**A search of crystals of three elements for a given volume per atom**

The question in this section is which of 11 crystals of three elements has a volume per atom of 9.76 Å³, to within 1.00 Å³. The volume per atom was calculated one candidate at a time with PBE in VASP. The following table lists the known mean atomic mass of each candidate.

```
candidate  structure  mean atomic mass (u)
Zn4SiN        P4/mmm                  50.6
Mg2SiN2       P4/mbm                  20.9
Na2LuSi       P6/mmm                  62.3
Hf3Si2F       I4/mmm                 101.8
BeSnAs4        F-43m                  71.2
GaIn3As4       I-42m                  89.2
SnBi2O5         I4mm                  77.1
NdAgO4         F-43m                  52.7
Al2InSb3       I-4m2                  89.0
BeCdS4            P4                  41.6
Cs3TlN2        P-3m1                 105.2
```

The choice of candidates was guided by earlier results for crystals of three elements, in which a higher mean atomic mass is mostly accompanied by a larger volume per atom.

The calculation for Al2InSb3, the first candidate, gives 32.12 Å³. The value is above the target, so the next candidate has a lower mean atomic mass. This is Zn4SiN (50.6 u), which gives 14.93 Å³. Based on a straight line through the last two results, the mean atomic mass needed is about 39.1 u. The closest remaining candidate is BeCdS4 (41.6 u), giving 25.16 Å³. BeCdS4 gives a result further from the target, which goes against the rule of thumb and shows that the mean atomic mass is not all that counts. The search continues below. Since the result is too high, I moved to Mg2SiN2, whose mean atomic mass is lower at 20.9 u, and this gives 10.28 Å³. This lies close enough to the target of 9.76 Å³, so the search ended with this crystal after four runs.